Using GPAW 26.7.0 at the PBEsol level, I search for the biaxial strain in the (110) plane that brings the volume per atom of ZrSnSe4 (I-4) to 31.00 Å³, with a tolerance of 0.10 Å³. Only the settings 0, +1.5, +3 and +4.5 % could be computed, so the answer has to be chosen from among them.

I begin at 0 %, where I find 30.12 Å³. At this point my result was too low. It is known that stretching a crystal usually gives it more volume, so the next setting I chose was +1.5 %, and it yielded 30.64 Å³.

The last two runs, joined by a straight line, put the target at roughly +2.5 %. At +3 %, the nearest available setting, I find 31.25 Å³. Neither +1.5 % nor +3 % reaches 31.00 Å³ within the tolerance, although these neighbouring settings enclose it. I therefore report +3 %, whose result of 31.25 Å³ is the closest. From a linear interpolation between the two results, the target would be met at about +2.4 %.